Determination of the biaxial strain in the (0001) plane yielding a specified Fermi velocity for PtSn (NiAs type)

A Fermi velocity of 9.60 ×10⁵ m/s, within 0.03 ×10⁵ m/s, was sought for PtSn (NiAs type) by varying the biaxial strain in the (0001) plane. All runs were performed with PBEsol in the unnamed code. Only the values -3.6, -2.4, -1.2 and 0 % can be sampled in the calculations.

At 0 %, the first calculation yielded 9.68 ×10⁵ m/s. Since the first run, at the outermost setting, gave too high a value, only one direction was left open. Accordingly, -1.2 % was examined next, and 9.55 ×10⁵ m/s was obtained. No setting was found to meet the target. Results for -1.2 % and 0 %, which are adjacent among the available settings, enclose 9.60 ×10⁵ m/s, yet both lie outside the tolerance. Linear interpolation places the target near -0.7 %. The closest result, 9.55 ×10⁵ m/s, was obtained for -1.2 %.